Search over pressure for a prescribed band gap in RbLiTa2O6 (Fm-3m)

The aim is to find the pressure at which the band gap of RbLiTa2O6 (Fm-3m) equals 2.16 eV to within 0.01 eV. Calculations were performed with PBEsol in ABINIT. The computed settings are restricted to 0, 2.5, 5, 7.5 and 10 GPa.

The first run, at 0 GPa, gives 2.13 eV. An end setting was used first and its value is too low. Only one side is left to search, and 5 GPa comes next, with 2.18 eV. Drawing a straight line through the last two points places the target at about 3.0 GPa. The run at 2.5 GPa, the nearest available setting, gives 2.15 eV. This meets the target within the tolerance, so the search terminates.